The target is a density of states near the Fermi level of 1.1 states/eV per atom, with a tolerance of 0.1 states/eV per atom. We compute candidates from 9 crystals that contain titanium one after the other, using AM05 in SIESTA.

Earlier calculations give the mean nearest-neighbour distance for every candidate, as the following table shows.

| candidate | mean nearest-neighbour distance (Å) |
|---|---|
| HfTi2NbN4 (P2/m) | 2.1446 |
| Ti2CuRu (P4mm) | 2.5634 |
| Ti2NiMo (Heusler) | 2.6315 |
| TiCo4Mo (F-43m) | 2.4339 |
| TiAg (P4/nmm) | 2.7536 |
| LiTiO2 (R-3m) | 2.0611 |
| TiNbCu6 (Pmm2) | 2.5048 |
| TiAlBi2O6 (Amm2) | 2.0051 |
| TiTa2Al (P4/mmm) | 2.7944 |

The choice follows a trend seen in earlier results for crystals that contain titanium. Those with a larger mean nearest-neighbour distance mostly also have a higher density of states near the Fermi level. The first candidate is TiNbCu6, and its density of states near the Fermi level comes out as 0.5 states/eV per atom. Since the result is too low, we go to a larger mean nearest-neighbour distance: TiTa2Al, at 2.7944 Å, gives 1.1 states/eV per atom. With its value inside the tolerance around the target of 1.1 states/eV per atom, this crystal completes the search after two runs.